# Tuning the lattice parameter c of Ru (hcp) by share of Ru replaced by Ag

The question is which share of Ru replaced by Ag brings the lattice parameter c of Ru (hcp) to 4.2791 Å, with a tolerance of 0.0010 Å. It is answered with PBEsol calculations in the unnamed code. No runs can be made at settings other than 0, 2.78, 4.17 and 6.25 %.

A first run at 2.78 % yields 4.2641 Å. A second run at 4.17 % is needed to establish the direction, since the first value is too low. It gives 4.2657 Å. The previous step did not go far enough, so 6.25 % is tried next, with the result 4.2786 Å. This run is within the tolerance. No further settings are tried.